**Finding the thickness of a hydrogen-capped film with (111) faces at which Si (diamond) reaches a target minimum direct gap**

At which thickness of a hydrogen-capped film with (111) faces the minimum direct gap of Si (diamond) comes to 1.607 eV, within 0.009 eV, is settled here by calculations with PBEsol in GPAW. Prior to the calculations reported here, each structure was relaxed with PBE. Within this work, runs are possible at 9.5, 12.6, 15.8 and 18.9 Å and at no other settings.

A first run is made at 18.9 Å and gives 1.569 eV.

Because the opening run already used the outermost setting and came out too low, the search could move in one direction only. The next run used 15.8 Å, with the result 1.605 eV. Since this result is close enough to the target of 1.607 eV, the search ends.